**Finding a target minimum direct gap among crystals of space group C2/m**

The task is to find which of 14 crystals of space group C2/m has a minimum direct gap of 4.480 eV, within 0.100 eV. We calculate the minimum direct gap one candidate at a time with r2SCAN in VASP. Before these runs, PBEsol relaxes each crystal structure.

The following table gives the mean atomic mass of every candidate.

\begin{tabular}{lr}
\hline
candidate & mean atomic mass (u) \\
\hline
Y6ScGaN8 & 48 \\
Sr2WO5 & 55 \\
Pb7Te6Se & 164 \\
Si3SnO8 & 28 \\
ZrSiGe2O8 & 33 \\
LaTa3O9 & 64 \\
Sr2MgB2Se6 & 63 \\
Bi4PIO4 & 106 \\
Mg3ZnO4 & 25 \\
ScIn2Cu3O6 & 47 \\
CdSnO3 & 56 \\
YSc5N6 & 33 \\
LiCo2AgO4 & 37 \\
SiGe3Sn2N8 & 43 \\
\hline
\end{tabular}

For crystals of space group C2/m, earlier results link a higher mean atomic mass to a smaller minimum direct gap in most cases, and the search follows this trend.

The first candidate is SiGe3Sn2N8, with a minimum direct gap of 1.401 eV. To raise the value, we pick a crystal with a lower mean atomic mass, Mg3ZnO4 at 25 u. It gives 4.470 eV. The result lies within the tolerance, so this is the crystal we look for, found after two runs.